Among 12 crystals that contain tin, a crystal with a maximum zone-centre phonon frequency without LO shift within 20.0 cm⁻¹ of 606.8 cm⁻¹ is sought. Each candidate is calculated in turn with r2SCAN, using VASP 6.6.1. For all candidates, the mean atomic mass is known in advance:

```
candidate         structure  mean atomic mass (u)
MnAuSn         half-Heusler                 123.5
CaSnO3     cubic perovskite                  41.4
AgSn              CsCl type                 113.3
BaSnO3     cubic perovskite                  60.8
YPdSn          half-Heusler                 104.7
WSn2                 P6_222                 140.4
K2Sn2O3                R-3m                  51.9
BaSnN3     cubic perovskite                  59.6
Ba2SnPbO6             Fm-3m                  69.7
Ba3SnO                Pm-3m                 109.3
SiSn                   Pmma                  73.4
GeSnO4                F-43m                  42.6
```

Earlier results for crystals that contain tin show that those with a higher mean atomic mass mostly have a lower maximum zone-centre phonon frequency without LO shift. This trend guides the choice of candidates. For the first candidate, BaSnN3, the maximum zone-centre phonon frequency without LO shift comes out as 644.9 cm⁻¹. The value is too high, so we turn to BaSnO3, whose mean atomic mass is higher at 60.8 u. Its result is 615.7 cm⁻¹. This crystal meets the target of 606.8 cm⁻¹ within the tolerance, and the search stops.